**Finding the share of Zn replaced by Mg that gives Zn3CdSeS3 (R3m) a chosen lattice parameter a**

The question is at which share of Zn replaced by Mg the lattice parameter a of Zn3CdSeS3 (R3m) reaches 8.18 Å, within 0.01 Å. Calculations with r2SCAN in VASP 6.6.1 answer it. Runs are available only at 0, 33.3, 66.7 and 100 %.

At 66.7 %, the first run gives 8.09 Å. This lies below the target. To find the direction, a second run is made at 100 %. The result is 8.18 Å. That is within the tolerance, so no further run is needed.